To identify which of 12 films that contain sodium has a surface energy of 0.305 J/m² within 0.030 J/m², we compute the surface energy of individual candidates sequentially with PET-OMat-S in UPET. Earlier calculations provide the mean nearest-neighbour distance for every candidate, as summarised in the following table.

<table>
<tr><th>candidate</th><th>crystal structure</th><th>film</th><th>mean nearest-neighbour distance (Å)</th></tr>
<tr><td>Na2CoRuO4(010)</td><td>C2/m</td><td>7.6 Å</td><td>2.0549</td></tr>
<tr><td>Na4AgCl5(100)</td><td>Immm</td><td>6.0 Å</td><td>2.7622</td></tr>
<tr><td>NaHg(001)</td><td>Cmcm</td><td>8.0 Å</td><td>3.1525</td></tr>
<tr><td>NaBr(001)</td><td>rock salt</td><td>6.0 Å</td><td>2.9449</td></tr>
<tr><td>KNa2Cl3(010)</td><td>Immm</td><td>14.8 Å</td><td>2.8840</td></tr>
<tr><td>Na4SnS4(001)</td><td>P-42_1c</td><td>6.9 Å</td><td>2.5956</td></tr>
<tr><td>NaSbO3(100)</td><td>Pnma</td><td>5.5 Å</td><td>2.0210</td></tr>
<tr><td>K2NaCl3(110)</td><td>I4/mmm</td><td>6.2 Å</td><td>2.9002</td></tr>
<tr><td>NaFeF3(110)</td><td>Cmcm</td><td>6.0 Å</td><td>2.0532</td></tr>
<tr><td>Na2PtC2(11-20)</td><td>P-3m1</td><td>4.5 Å</td><td>1.8992</td></tr>
<tr><td>Na5BrCl4(11-20)</td><td>R-3m</td><td>6.0 Å</td><td>2.8049</td></tr>
<tr><td>Na3AlGeSe(010)</td><td>Ima2</td><td>6.9 Å</td><td>2.7916</td></tr>
</table>

Earlier results for films that contain sodium show that those with a larger mean nearest-neighbour distance mostly have a lower surface energy. This tendency guides the choice of candidates. The first candidate is Na3AlGeSe(010), with a calculated surface energy of 0.228 J/m². The value lies below the target. The next candidate, Na4AgCl5(100), has a smaller mean nearest-neighbour distance of 2.7622 Å and gives 0.322 J/m². This crystal is therefore the one sought, and the search ends after two runs.